To find the biaxial strain in the (100) plane that gives TiMoN2 (Cc) a mean nearest-neighbour distance of 2.1118 Å within 0.0020 Å, I ran a series of PBEsol calculations with VASP 6.6.1. Only a fixed set of settings could be run, namely -1.5, -0.75, 0, +0.75 and +1.5 %.

I began at 0 %, which gave 2.1297 Å. The last result was too high, and because stretching a crystal usually moves its atoms apart, the following run used -1.5 %. It returned 2.1118 Å. With this value inside the tolerance, I ended the search, having made two runs.